### Lattice parameter c of Co4NiSi10 (Immm) as a function of pressure

To locate the pressure that brings the lattice parameter c of Co4NiSi10 (Immm) to 18.5819 Å (tolerance 0.0100 Å), we carried out a series of PBEsol calculations with VASP. Calculations are available only at the following settings: 0, 2, 4 and 8 GPa.

The first run, at 0 GPa, gives 18.8209 Å. It is known that pressure usually shortens the lattice parameters. As the value so far was too high, the search moved to 4 GPa, where the result was 18.6968 Å.

A linear estimate from the last two results places the target near 7.7 GPa. At the closest available setting, 8 GPa, we obtain 18.5831 Å. With the target of 18.5819 Å reproduced within the tolerance, the search is complete.

The complete set of runs is given in the following table, ordered as they were performed.

```
pressure (GPa)	c (Å)
0	18.8209
4	18.6968
8	18.5831
```